Candidates are taken from 13 point defects in crystals that contain nitrogen and calculated one by one with the unnamed code at the r2SCAN level, until one has a change in volume per atom within 0.10 % of -1.00 %. For each candidate, the distance to the site's neighbours from earlier calculations is listed below.

| candidate | crystal structure | defect | mean distance to neighbours (Å) |
|---|---|---|---|
| HfN | rock salt | Gd-doped, cell of 32 atoms | 2.3576 |
| MgMoN2 | P6_3/mmc | V-doped, cell of 32 atoms | 2.0800 |
| Al3AsN2 | I-4m2 | 20% Se, −0.75% biaxial strain in the (001) plane | 2.3917 |
| VMoN2 | P-6m2 | Ta-doped, cell of 36 atoms | 2.1320 |
| Ta2CN | Cmc2_1 | B-doped, cell of 32 atoms | 2.2743 |
| Ga2In2AsN3 | R3m | Mg-doped, cell of 32 atoms | 2.1096 |
| Hf2TiN3 | P2_1/m | 12.5% Zr | 2.2714 |
| ZrHfN2 | P-6m2 | 5.56% C | 2.2752 |
| NbN | WC type | 12.5% Mo | 2.2070 |
| AlN | zinc blende | Zn-doped, cell of 54 atoms | 2.0033 |
| ZrN | rock salt | Ag-doped, cell of 54 atoms | 2.4248 |
| Zr4HfN4 | I4/m | Bi-doped, cell of 36 atoms | 2.4835 |
| Sc2AlGaN4 | I-4 | Ge-doped, cell of 32 atoms | 1.8834 |

In earlier results for point defects in crystals that contain nitrogen, distance to the site's neighbours and change in volume per atom mostly rise together: a larger distance to the site's neighbours means a larger change in volume per atom. This informs which candidate is tried.

The first candidate is Ag-doped ZrN. Its change in volume per atom is 0.43 %.

Above target. A candidate with a smaller distance to the site's neighbours is taken: NbN with 12.5% Mo, distance to the site's neighbours = 2.2070 Å, giving -1.03 %.

This crystal fits the search, which ends after two runs.